## Value of biaxial strain in the (0001) plane giving a required density for Sc2AlInO6 (R3)

Sought: the biaxial strain in the (0001) plane at which Sc2AlInO6 (R3) has a density of 4.90 g/cm³, within 0.01 g/cm³. Calculated with PBEsol in VASP. The available settings are limited to -2, -1, 0, +1 and +2 %.

The search starts at 0 %, with a result of 4.96 g/cm³. The current value is too high. It is known that stretching a crystal usually lowers its density. The next setting is therefore +1 %, giving 4.90 g/cm³. This meets the target within the tolerance. The search ends after two runs.